Search among crystals of three elements for a target band gap

The aim was to find which of 12 crystals of three elements had a band gap of 5.31 eV, within 0.20 eV. The band gap was calculated with MN15-L in VASP for one candidate at a time. Structural relaxation had been carried out separately, with r2SCAN, prior to these calculations. The mean atomic mass of each candidate was already known and is listed in the following table.

| candidate | mean atomic mass (u) |
|---|---|
| TiSnO3 (P4mm) | 43 |
| CaSO4 (Cmcm) | 23 |
| ZnPbS2 (P4/mmm) | 84 |
| NbPbO3 (cubic perovskite) | 70 |
| LiNbO3 (R3c) | 30 |
| ZnSnO3 (R3c) | 46 |
| In3AsP2 (I-4m2) | 80 |
| ScAlO3 (R-3c) | 24 |
| HgCdTe2 (P3m1) | 142 |
| Zr3HfO8 (I-42m) | 48 |
| BaPtS3 (P6_3/mmc) | 86 |
| Ba2Bi2O5 (P2_1/c) | 86 |

For crystals of three elements, previous results indicated that the mean atomic mass and the band gap mostly moved in opposite directions, those with a higher mean atomic mass having a smaller band gap. This informed the selection. Starting with BaPtS3, the calculation gave 1.16 eV. As the value fell short of the target, the next candidate was CaSO4, whose mean atomic mass was lower at 23 u. The result was 5.28 eV. This crystal satisfied the requirement of 5.31 eV, and the search closed after two runs.